Which of 9 crystals that contain molybdenum has a Fermi velocity of 5.9 ×10⁵ m/s, within 0.1 ×10⁵ m/s? To answer this, the candidates are calculated one at a time with LDA in VASP 6.6.1. All structures had first been relaxed with PBEsol. The table below lists the mean atomic mass of each candidate. These values are already known.

\begin{tabular}{lr}
\hline
candidate & mean atomic mass (u) \\
\hline
WMoN2 (P-6m2) & 76.95 \\
TaMo (Cmmm) & 138.45 \\
ReMo2 (Fmmm) & 126.04 \\
NbMo2 (Fmmm) & 94.94 \\
WMo2 (Fmmm) & 125.25 \\
TaMoSnC (Pmm2) & 101.91 \\
MoP (WC type) & 63.46 \\
MoN (WC type) & 54.98 \\
MoB (Cmcm) & 53.38 \\
\hline
\end{tabular}

The choice is guided by earlier results. For crystals that contain molybdenum, those with a higher mean atomic mass mostly show a higher Fermi velocity.

The first candidate is WMo2. Its Fermi velocity comes out as 7.4 ×10⁵ m/s. This is too high. So the next candidate should have a lower mean atomic mass. It is WMoN2, with a mean atomic mass of 76.95 u. It gives 6.4 ×10⁵ m/s. The value is too high. So the search moves to a lower mean atomic mass. The next candidate is MoP (63.46 u), which gives 6.3 ×10⁵ m/s. This lies above the target. A crystal with a lower mean atomic mass is tried next: MoB, at 53.38 u. The result is 5.9 ×10⁵ m/s. So this crystal meets the target of 5.9 ×10⁵ m/s. The search stops.